Adjusting strain along [001] under uniaxial stress to reach a target uniaxial stress in Al3GaP4 (P-43m)

This search looks for the strain along [001] under uniaxial stress that brings the uniaxial stress of Al3GaP4 (P-43m) to 0.7 GPa within 0.1 GPa. All runs use PET-OMat-S in UPET 0.3.1. Runs are possible only at the following settings: -1.5, -0.75, +0.75 and +1.5 %.

Starting at -0.75 %, the calculation gives -0.6 GPa.

The value so far is too low. Because more stretching needs more tensile stress, the next run uses +0.75 %, which gives 0.7 GPa.

That is close enough to 0.7 GPa, and the search stops after two runs.